Screening crystals of three elements for a target Young's modulus

Which of 13 crystals of three elements has a Young's modulus of 94.7 GPa, within 10.0 GPa? I calculate the Young's modulus with PET-OMAD-S in UPET 0.3.1, one candidate at a time. For each candidate, the mean nearest-neighbour distance from earlier calculations is:

| candidate | mean nearest-neighbour distance (Å) |
|---|---|
| AlGa2As3 (Cm) | 2.454 |
| La2Y2Si3 (P-6m2) | 2.765 |
| WGeO4 (I4_1md) | 1.964 |
| Sc2AlIn5 (I4/mmm) | 3.100 |
| Ta2VC3 (P-3m1) | 2.153 |
| ZrSn3O8 (R-3) | 2.072 |
| YNiSb (half-Heusler) | 2.716 |
| ScTaC2 (Fd-3m) | 2.232 |
| Cd4Se3S (P-43m) | 2.574 |
| Hf4C3O (Cmmm) | 2.266 |
| AlGaBi2 (P4/mmm) | 3.219 |
| Bi2SeO2 (I4/mmm) | 2.503 |
| Hg4Te3Se (R3m) | 2.758 |

The choice follows what earlier results show for crystals of three elements, namely that the Young's modulus tends to fall as the mean nearest-neighbour distance rises.

First I calculate AlGaBi2 and get 29.3 GPa. Below the target. A crystal with a smaller mean nearest-neighbour distance comes next, Sc2AlIn5 with 3.100 Å, giving 79.4 GPa. Too low, so I move to a smaller mean nearest-neighbour distance and pick Hg4Te3Se (2.758 Å). The result is 31.2 GPa. The result for Hg4Te3Se moved away from the target, against the rule of thumb, so the mean nearest-neighbour distance is not all that counts. I continue the search. To raise the value, the search moves to a smaller mean nearest-neighbour distance and takes Cd4Se3S (2.574 Å), which gives 39.9 GPa. The result is below the target. Next is AlGa2As3, with a smaller mean nearest-neighbour distance of 2.454 Å, which gives 92.8 GPa. That matches the target of 94.7 GPa within the tolerance, and I stop after five runs.